The aim here is to find, among 9 crystals of space group R-3m that contain selenium, one with a minimum direct gap of 2.61 eV to within 0.09 eV. Each candidate gets its own PBE calculation in FLEUR, one after the other. Before these calculations, we relaxed all structures with PBEsol.

Below is the mean atomic mass for every candidate, known before the search starts.

\begin{tabular}{lr}
\hline
candidate & mean atomic mass (u) \\
\hline
NaSbSe2 & 75.67 \\
NaInSe2 & 73.94 \\
Pb2SeS & 131.36 \\
LiSbSe2 & 71.66 \\
MgPbSe2 & 97.36 \\
NaYSe2 & 67.46 \\
LiYSe2 & 63.45 \\
MgSnSe2 & 75.24 \\
SrMgSe2 & 67.47 \\
\hline
\end{tabular}

Among crystals of space group R-3m that contain selenium, a higher mean atomic mass has mostly gone with a smaller minimum direct gap in earlier results, so that is our guide here.

We began with NaInSe2, whose minimum direct gap comes out at 1.33 eV. Too low. Going to a lower mean atomic mass, we tried LiYSe2 (63.45 u) and got 2.64 eV. The target of 2.61 eV is met by LiYSe2, at 2.64 eV, and we stop there after two runs.